The lattice parameter a of crystals of space group P312 and the choice of a candidate

Calculations with PBE+D3(BJ) in VASP 6.6.1 are made for one candidate after another, to find which of 8 crystals of space group P312 has a lattice parameter a of 6.83 Å within 0.04 Å. The following table lists the mean atomic mass of each candidate, which is already known.

```
candidate,mean atomic mass (u)
BiSbI6,137
ZrHfCl6,60
TaVSnS6,60
GePbBr6,95
GePbCl6,62
ZrHfTaSe6,103
GePbI6,130
SiPbCl6,56
```

Previous calculations on crystals of space group P312 show a tendency for the lattice parameter a to be larger when the mean atomic mass is higher, and this informs the selection. The first candidate is BiSbI6, whose lattice parameter a comes out as 7.44 Å. This is too high, so a crystal with a lower mean atomic mass is taken next: GePbBr6, whose mean atomic mass is 95 u. It gives 7.08 Å. A straight line through the last two results puts the target at a mean atomic mass of about 66 u. Of the candidates left, GePbCl6 comes nearest (62 u), and it gives 6.83 Å. This matches the target of 6.83 Å within the tolerance, so the search is complete.